At which biaxial strain in the (0001) plane does the Fermi velocity of TiSe2 (CdI2 type) reach 4.809 ×10⁵ m/s, within 0.020 ×10⁵ m/s? We answer this with LDA calculations in CP2K. Only the settings -2.4, -1.6, -0.8 and 0 % are available for runs.

We start at 0 % and obtain 4.424 ×10⁵ m/s. The first result, taken at an end of the range, was too low. This leaves only one direction open. Running with -1.6 % gives 4.691 ×10⁵ m/s. Fitting a straight line to the last two results puts the target near -2.31 %. The run at -2.4 %, the nearest setting, gives 4.810 ×10⁵ m/s. The deviation from the target of 4.809 ×10⁵ m/s is within the tolerance, so no further runs are needed.